# Rb3Sb (P6_3/mmc): adjusting thickness of a film with (0001) faces to obtain a required electron affinity

For Rb3Sb (P6_3/mmc), the question is which thickness of a film with (0001) faces yields an electron affinity of 1.632 eV, within 0.006 eV. The answer is sought through HSE06@PBE calculations performed with GPAW. All calculations start from geometries previously relaxed with PBEsol. Only the settings 5.6, 11.1, 16.7 and 22.3 Å are accessible to the calculations.

At 11.1 Å, the initial calculation yields 1.692 eV. Since the value is too high and the direction is not yet known, 5.6 Å is tried next. The result is 1.634 eV. The target is thereby reached within the tolerance, which ends the search after a total of two runs.